For 12 films with (11-20) faces, the ionisation energy is computed one by one with r2SCAN using VASP, until a value of 5.48 eV within 0.07 eV is found. All crystal structures had first been relaxed with PBEsol before the values were calculated.

Earlier calculations have given the band gap for every candidate. These values are collected below.

```
candidate          crystal structure                   film  band gap (eV)
SiC3(11-20)                      R3m                  5.6 Å           0.52
AlGa4As3P2(11-20)                R3m                  7.9 Å           1.35
YScIn2N4(11-20)                    –  7 Å, Y at the surface           1.48
SrAl2Si2(11-20)                P-3m1                  8.4 Å           0.62
SiSn(11-20)                     P3m1        4.2 Å, H-capped           2.22
Sn5Te4Se(11-20)                 R-3m                  4.4 Å           1.04
GeSn(11-20)                 wurtzite        4.3 Å, H-capped           2.69
Si3SnC4(11-20)                  P3m1                  8.0 Å           0.72
MgZnO2(11-20)                   P3m1                  9.8 Å           2.60
AlAs(11-20)                 wurtzite                  6.0 Å           1.25
MgTe(11-20)                 wurtzite                 20.5 Å           3.26
Ge3C(11-20)                      R3m                  3.6 Å           0.61
```

Among films with (11-20) faces, those with a larger band gap have mostly been found to have a higher ionisation energy as well. The choice is guided accordingly. Starting with SrAl2Si2(11-20), the result is 3.77 eV. As the value lies below the target, GeSn(11-20) is selected, having a larger band gap of 2.69 eV. It gives 5.49 eV. The target, 5.48 eV, is met by this crystal, which is therefore the one sought.